At which biaxial strain in the (0001) plane does the band gap of MoSeS (P-3m1) come to 0.485 eV, within 0.006 eV? This was determined from LDA calculations in PySCF. Structural relaxation had been carried out beforehand with PBE+D3(BJ). Only the settings 0, +1.2, +2.4 and +3.6 % are accessible in the present set of runs.

We started at 0 %, which gives 0.510 eV. +2.4 % was tried next, because the first run, made at the end of the range of settings, gave a value that was too high and left candidates on one side only. It gave 0.472 eV. The linear estimate from the last two runs is about +1.6 %. Choosing the nearest setting, +1.2 %, gives 0.487 eV. This lies within the tolerance, and the search for 0.485 eV ended after three runs.